Calculations with PBE in the unnamed plane-wave code are used to locate the share of Ga replaced by In at which AlGa2P3 (Imm2) has a lattice parameter a of 3.950 Å, within 0.010 Å. Calculations are available only at 0, 25, 50, 75 and 100 %.

Beginning at 50 %, the calculation returns 3.990 Å. The value exceeds the target, but one run alone does not reveal the direction to go. A second run at 75 % gives 4.050 Å. From a linear estimate through the last two points, the target lies at about 33 %. The next run therefore uses 25 % and gives 3.948 Å. The value falls within the tolerance, which ends the search after three runs.

The table that follows gives each run from the preceding description in chronological order.

| share replaced (%) | a (Å) |
|---|---|
| 50 | 3.990 |
| 75 | 4.050 |
| 25 | 3.948 |